# Selecting a crystal with a prescribed maximum zone-centre phonon frequency without LO shift from crystals that contain iodine

Which of 12 crystals that contain iodine has a maximum zone-centre phonon frequency without LO shift of 249.75 cm⁻¹, within 10.00 cm⁻¹? The maximum zone-centre phonon frequency without LO shift is calculated with MACE-MPA-0 in MACE 0.3.16 for one candidate at a time. The following table reports the volume per atom of each candidate from earlier calculations.

| candidate | volume per atom (Å³) |
|---|---|
| NaYBiI (P4/mmm) | 32.92 |
| Sr2SI2 (Ibam) | 40.18 |
| Li6HS2I (C2) | 18.40 |
| Ag6IClO2 (P4/mmm) | 19.11 |
| Cd2PI (P3m1) | 32.65 |
| Li6Se2ICl (P4/mmm) | 22.99 |
| MnCd3As2I2 (P3m1) | 33.83 |
| ZnAl2P2I2 (C2) | 29.60 |
| Y3C2I (P-3m1) | 21.45 |
| Fe2PI (R-3m) | 17.39 |
| CsCaI2Cl (P4/mmm) | 43.01 |
| Th2AsIO2 (P4mm) | 21.09 |

Among crystals that contain iodine, a larger volume per atom mostly goes with a smaller value of maximum zone-centre phonon frequency without LO shift, according to earlier results. The search makes use of this.

The search starts with Th2AsIO2, whose maximum zone-centre phonon frequency without LO shift comes out as 447.89 cm⁻¹. To bring the value down, the next candidate is ZnAl2P2I2, with a larger volume per atom of 29.60 Å³. Its result is 437.38 cm⁻¹. Because the result is too high, MnCd3As2I2 is calculated next. Its volume per atom of 33.83 Å³ is larger, and it yields 252.89 cm⁻¹. This crystal fulfils the condition, which concludes the search.